Question: at which pressure does the lattice parameter b of Si2GeO6 (C222) reach 8.37 Å, within 0.03 Å? Answered by calculations with PBEsol in VASP 6.6.1. Settings that can be run are limited to 0, 3, 6, 9 and 12 GPa.

Initial setting 6 GPa. Result: 8.79 Å.

Value too high at this point. Because pressure usually shortens the lattice parameters, the correction points toward 9 GPa. Run at 9 GPa: 8.62 Å.

The last two runs, joined by a straight line, put the target near 13.4 GPa. At 12 GPa, the nearest setting, the result is 8.36 Å.

The target was 8.37 Å, and this result is within tolerance. Done.